In this section, the pressure was sought at which the mean nearest-neighbour distance of Zr2Sn2SeS7 (P3m1) reached 2.573 Å to within 0.001 Å. The runs were made with PET-OMat-S+D3(BJ) in UPET 0.3.1. No settings other than 0, 0.5, 1 and 2 GPa could be used for the runs.

A first run was made at 0 GPa. It gave 2.580 Å. The current result was too high. As pressure usually brings the atoms closer together, the setting was moved to 0.5 GPa, where the value came out at 2.577 Å. The last two runs, joined by a straight line, pointed to about 1.17 GPa. The next run was therefore made at 1 GPa, the nearest setting available, and gave 2.573 Å. With this value inside the tolerance, the search was complete after three runs.